### Finding the biaxial strain in the (100) plane that brings HfSnPb2O6 (I4/m) to a chosen density

At which biaxial strain in the (100) plane does the density of HfSnPb2O6 (I4/m) reach 9.48 g/cm³, within 0.02 g/cm³? Calculations with SevenNet-l3i5 in SevenNet answer this. We can compute the crystal only at -1.6, -0.8, 0, +0.8 and +1.6 %.

A first calculation at 0 % yields 9.52 g/cm³. The value so far is too high. Since stretching a crystal usually lowers its density, the next run moves to +1.6 %, which gives 9.35 g/cm³. Since the runs at 0 % and +1.6 % bracket the target, the next one goes to +0.8 %, which yields 9.43 g/cm³. The target of 9.48 g/cm³ lies between the results for 0 % and +0.8 %, two neighbouring settings, yet neither result falls within the tolerance. The closer one is 0 %, with 9.52 g/cm³. A straight line between the two results reaches the target at about +0.36 %.